### The band gap of crystals of space group C2/m and the choice of a crystal

The search covers 9 crystals of space group C2/m, with a band gap of 1.129 eV, within 0.050 eV, as the aim. One candidate at a time is calculated with AM05 in Quantum ESPRESSO 7.5. The calculations start from structures relaxed earlier with PBEsol. The candidates and their known mean atomic mass are these:

| candidate | mean atomic mass (u) |
|---|---|
| LiAg7O4 | 68.8 |
| LiAu7O4 | 120.8 |
| Bi4PBrO4 | 101.1 |
| Sr2ZrHfN4 | 62.6 |
| LiCu7O4 | 43.0 |
| TiNb2VSe8 | 76.4 |
| YScSi2O7 | 27.5 |
| Na7LiO4 | 19.3 |
| AgBiO2 | 87.2 |

Since earlier results for crystals of space group C2/m mostly pair a higher mean atomic mass with a smaller band gap, the search is steered accordingly. The search starts with YScSi2O7, which gives 4.696 eV. Since the result lies above the target, the next candidate should have a higher mean atomic mass. The choice is Bi4PBrO4 (101.1 u), giving 0.261 eV. Drawn through the last two results, a straight line meets the target at a mean atomic mass of about 86.7 u. Nearest among those left is AgBiO2, at 87.2 u. It yields 1.116 eV. The result meets the target of 1.129 eV within the tolerance, so this is the crystal sought.